# The Young's modulus across crystals of three elements: finding a match

In this exercise we look among 9 crystals of three elements for one with a Young's modulus of 213 GPa, within 6 GPa. The Young's modulus is calculated for one candidate at a time with MACE-MPA-0 in MACE.

From earlier calculations we know the volume per atom of each candidate, and these values are collected in the table that follows.

| candidate | structure | volume per atom (Å³) |
|---|---|---|
| AlCd2Cu5 | I4/mmm | 14.3 |
| VNiPt | P4/nmm | 15.1 |
| ReSnS4 | Imma | 21.8 |
| MgPdF4 | Cmmm | 13.0 |
| MnFe4Co2 | Fmm2 | 11.6 |
| Ti3TaC4 | Pm-3m | 10.4 |
| CoAg2Sn | Pmm2 | 17.0 |
| BaLi2O2 | I4_1/amd | 16.3 |
| NbAl2Co | I-4m2 | 14.7 |

Since earlier results for crystals of three elements show that those with a larger volume per atom mostly have a lower Young's modulus, we let the volume per atom guide our choice. We start with BaLi2O2, whose Young's modulus comes out as 68 GPa. That falls short of the target, so we move to AlCd2Cu5, which has a smaller volume per atom of 14.3 Å³. The calculation gives 100 GPa. Since we are below the target, the next candidate should have a smaller volume per atom. We choose MnFe4Co2, whose volume per atom is 11.6 Å³, and get 215 GPa. This matches the target of 213 GPa, so the search stops after three runs.